Among 10 point defects in crystals that contain nitrogen, we look for one with a substitution energy of 4.46 eV, within 0.20 eV, calculating the substitution energy with PET-OMat-S in UPET 0.3.1 for one candidate at a time.

Earlier calculations give the change in volume per atom for every candidate, as summarised in the following table.

| candidate | crystal structure | defect | change in volume (%) |
|---|---|---|---|
| Hf3TiN4 | Pm-3m | Nb-doped, cell of 32 atoms | 0.50 |
| SiGe4SnN8 | C2/m | Sb-doped, cell of 28 atoms | 2.72 |
| ScAlGa2N4 | P-42m | Cd-doped, cell of 32 atoms | 2.98 |
| Ga2InN3 | Cmc2_1 | Mg-doped, cell of 24 atoms | −1.24 |
| Mg2SiSnN4 | I-4 | In-doped, +3% biaxial strain in the (001) plane, cell of 32 atoms | 3.75 |
| Sc3In2N5 | C2/m | Zn-doped, cell of 30 atoms | −1.19 |
| ZrHfN2 | P4/mmm | W-doped, −0.8% biaxial strain in the (001) plane, cell of 32 atoms | −0.61 |
| YSc4N5 | R-3m | Si-doped, cell of 30 atoms | 4.41 |
| AlGa3In2N6 | P3m1 | Ti-doped, cell of 48 atoms | 0.75 |
| Ga3AlN4 | P3m1 | C-doped, cell of 32 atoms | 1.05 |

In earlier results for point defects in crystals that contain nitrogen, candidates with a larger change in volume per atom mostly also had a higher substitution energy, so we let the change in volume per atom steer the search.

1. First in line is Zn-doped Sc3In2N5. Its substitution energy is 0.49 eV.
2. This is too low, so we turn to a crystal with a larger change in volume per atom: Sb-doped SiGe4SnN8, whose change in volume per atom is 2.72 %. It gives 1.74 eV.
3. Since the value is too low, the next candidate should have a larger change in volume per atom. We chose Si-doped YSc4N5, with 4.41 %, and found 5.92 eV.
4. The last two results, joined by a straight line, suggest a change in volume per atom of about 3.82 %. Among the remaining crystals, In-doped Mg2SiSnN4 with 3.75 % is closest. Its result is 4.83 eV.
5. Drawing a straight line through the last two points, we expect the target at a change in volume per atom of roughly 3.53 %. Cd-doped ScAlGa2N4, at 2.98 %, is the nearest of those remaining and gives 4.46 eV.

This meets the target of 4.46 eV within the tolerance, so the search ends with this crystal.